At which biaxial strain in the (001) plane does the band gap of AlInAg2Te4 (I-4) reach 1.017 eV, within 0.004 eV? Calculations with r2SCAN in GPAW 26.7.0 answer this. Calculations are available only at the following settings: -1.6, -0.8, 0, +0.8 and +1.6 %.

Our starting point is +0.8 %, which gives 1.035 eV. The value is too high. Since one run cannot tell us in which direction to move, we try a second setting, +1.6 %, and obtain 1.017 eV. This is within the tolerance of the target, so the search ends here.